**Minimum direct gap of HfGeO4 (I4_1/a) as a function of pressure**

The task is to locate the pressure for which the minimum direct gap of HfGeO4 (I4_1/a) equals 5.13 eV, with a tolerance of 0.02 eV. All runs use r2SCAN in GPAW 26.7.0. Calculations are available only at 0, 5, 10 and 20 GPa, so the question can be answered only for these settings.

The search begins at 0 GPa, where the result is 5.01 eV. Because the opening run at the extreme end of the range already produced a value below the target, the search could move in one direction only. At 10 GPa the result was 5.23 eV. According to a linear estimate from the last two runs, the target lies at about 5.5 GPa. A run at the nearest available setting, 5 GPa, gives 5.13 eV. The result is close enough to the target value of 5.13 eV, so the search ends after three runs.